Calculations with PET-OMAD-S in UPET are used to find at which pressure the volume per atom of CoNi5Ir2Si8 (Pm) comes to 12.260 Å³, within 0.020 Å³. Runs could be performed at 0, 1.5, 3 and 6 GPa and at no other settings.

At 0 GPa, the first run yields 12.440 Å³. Here the value was too high, and pressure lowers the volume per atom. The next setting chosen on that basis was 3 GPa, giving 12.250 Å³. The result falls within the tolerance, which concluded the search. Interpolating between the runs places the exact value of 12.260 Å³ at about 2.84 GPa.